Which of 12 films with (0001) faces has a work function of 4.4 eV, within 0.1 eV? The candidates were calculated one at a time with PBEsol in Quantum ESPRESSO to answer this.

For each candidate, the mean nearest-neighbour distance is already known from previous calculations and is shown below.

\begin{tabular}{lrrr}
\hline
candidate & crystal structure & film & mean nearest-neighbour distance (Å) \\
\hline
YZr(0001) & – & 11 Å, Zr at the surface & 3.18 \\
FeRu(0001) & – & 8 Å, Fe at the surface & 2.54 \\
NbSi2(0001) & P6\_422 & 4.4 Å & 2.56 \\
MnFe2Ni9(0001) & P-3m1 & 6.1 Å & 2.45 \\
Cd(0001) & hcp & 16.9 Å & 2.94 \\
Nb2WMo2(0001) & R-3m & 9.2 Å & 2.62 \\
ZrCu2P2(0001) & P-3m1 & 18.2 Å & 2.33 \\
Sc2S2O(0001) & – & 7 Å, S at the surface & 2.32 \\
Cu3Sn(0001) & P6\_3/mmc & 4.2 Å & 2.58 \\
CuAu2(0001) & P-3m1 & 13.3 Å & 2.64 \\
LaAl3(0001) & – & 9 Å, Al at the surface & 2.85 \\
PtIr3(0001) & P6\_3/mmc & 9.0 Å & 2.70 \\
\hline
\end{tabular}

The choice of candidates was guided by a trend seen earlier for films with (0001) faces: where the mean nearest-neighbour distance is larger, the work function is mostly smaller. The search begins with YZr(0001), which gives a work function of 4.0 eV. Since the result lies below the target, the next candidate has a smaller mean nearest-neighbour distance. It is Cd(0001), at 2.94 Å, and it gives 4.0 eV. As the result falls short of the target, LaAl3(0001), with a smaller mean nearest-neighbour distance of 2.85 Å, is calculated next and gives 3.3 eV. The result for LaAl3(0001) moved away from the target, against the rule of thumb, so the mean nearest-neighbour distance is evidently not all that counts. The search goes on. Being too low, the result leads to MnFe2Ni9(0001), a candidate with a smaller mean nearest-neighbour distance of 2.45 Å. Its calculation gives 5.2 eV. A linear estimate from the two latest results places the target near a mean nearest-neighbour distance of 2.62 Å, so Nb2WMo2(0001), whose mean nearest-neighbour distance of 2.62 Å is the closest among those remaining, is next. It gives 4.0 eV. A linear estimate based on the last two results suggests a mean nearest-neighbour distance of about 2.56 Å. The nearest remaining candidate is NbSi2(0001), at 2.56 Å, with a result of 4.4 eV. This is the crystal the search was looking for, so no further candidates were examined.